Locating the strain along [110] under uniaxial stress at which Fe7Co (Im-3m) attains a given mean nearest-neighbour distance

Calculations with MEAM in LAMMPS 22 Jul 2025 are used to locate the strain along [110] under uniaxial stress at which the mean nearest-neighbour distance of Fe7Co (Im-3m) reaches 2.464 Å to within 0.001 Å. Runs are limited to -3, -2, -1 and 0 %, and no intermediate settings are available.

A first calculation is made at 0 % and gives 2.474 Å.

Physically, stretching a crystal usually moves its atoms apart. As the value so far is too high, the next run was made with -1 %, which yields 2.464 Å.

The result is within the tolerance of the target value, so no further runs are needed.